### The shortest interatomic distance of Na2S (antifluorite) and the shear strain ε_xy needed to hit the target

The question was what shear strain ε_xy brings the shortest interatomic distance of Na2S (antifluorite) to 2.807 Å, give or take 0.001 Å. I searched for the answer with PBEsol in the unnamed code. I can't choose the setting freely. The runs can be done at 0, +0.29, +0.57, +0.86, +1.14, +1.43, +1.71 and +2 % and at no other values.

Starting at +1.14 %, I got a value of 2.800 Å.

The value was below the target. Since a single run doesn't show the direction, I made a second one at +2 %, which gave 2.789 Å.

From a linear estimate based on the last two results, the target should lie near +0.59 %. I ran the closest available setting, +0.57 %, and got 2.807 Å.

Close enough to the target, so I stopped here.